The question for this entry: at which biaxial strain in the (0001) plane does the volume per atom of MgFeO3 (R-3) reach 9.50 Å³, within 0.02 Å³? We answer it with PBE calculations in Quantum ESPRESSO 7.5. Only -2, -1, 0, +1 and +2 % are available as settings for a run.

Starting point: -1 %, which gives 9.62 Å³.

Our last value was too high, and since stretching a crystal usually gives it more volume, we know where to look next. The run at -2 % gives 9.50 Å³.

This is within the tolerance, and the search is complete after two runs.